**The effective electron mass of crystals of space group P4/mmm and a search for a target value**

The task is to find, among 14 crystals of space group P4/mmm, a crystal whose effective electron mass is 0.09 mₑ to within 0.02 mₑ. I run revTPSS calculations in VASP 6.6.1 for one candidate after another. The crystal structures used here had already been relaxed with r2SCAN. For each candidate, the band gap is known from earlier calculations and is given here.

```json
[
  {"candidate": "SrCaHf2O6", "band gap (eV)": 3.82},
  {"candidate": "KLaSn2O6", "band gap (eV)": 1.72},
  {"candidate": "Ba2TiPbO6", "band gap (eV)": 0.92},
  {"candidate": "CsSnI2Cl", "band gap (eV)": 0.44},
  {"candidate": "K2TaSbO6", "band gap (eV)": 0.96},
  {"candidate": "BaCaSn2O6", "band gap (eV)": 1.50},
  {"candidate": "SrMgSe2", "band gap (eV)": 1.17},
  {"candidate": "SrCaZr2O6", "band gap (eV)": 3.44},
  {"candidate": "NaLaZr2O6", "band gap (eV)": 3.26},
  {"candidate": "BaSn2PbO6", "band gap (eV)": 1.40},
  {"candidate": "Ba4ZrHf2TiO12", "band gap (eV)": 2.48},
  {"candidate": "CsSnICl2", "band gap (eV)": 0.48},
  {"candidate": "CaMgS2", "band gap (eV)": 2.42},
  {"candidate": "NaLaSi2O6", "band gap (eV)": 3.39}
]
```

Earlier results for crystals of space group P4/mmm show that those with a larger band gap mostly have a larger effective electron mass. I use this to guide my choice.

I begin the search with SrMgSe2 and obtain an effective electron mass of 0.14 mₑ. The result lies above the target. Next I take Ba2TiPbO6, with a smaller band gap of 0.92 eV, and obtain 0.29 mₑ. The rule of thumb fails for Ba2TiPbO6: its result lies further from the target. So the band gap is only part of the picture, and I keep searching. Since the value is too high, I choose a crystal with a smaller band gap, namely CsSnI2Cl at 0.44 eV. Its result is 0.09 mₑ. So this is the crystal the search was after, and I stop here.